# Mean nearest-neighbour distance of SrF2 (fluorite) as a function of thickness of a film with (111) faces, and where it meets the target

At what thickness of a film with (111) faces does the mean nearest-neighbour distance of SrF2 (fluorite) come to 2.487 Å, within 0.001 Å? The runs below, done with PET-MAD-S 1.6+D3(BJ) in UPET, answer this. Keep in mind that we can run it at 6.8, 10.1, 13.5 and 16.9 Å, and at no other setting.

The first run, at 6.8 Å, gave 2.468 Å.
Next comes 13.5 Å, with a result of 2.484 Å. The reason for this choice is that the first run, at an end of the available settings, gave a value that was too low, which leaves only one side open.
Since the last step helped but didn't go far enough, I continued to 16.9 Å. The result was 2.487 Å.
This result is close enough to 2.487 Å, so no further runs are needed. The search took three runs in total.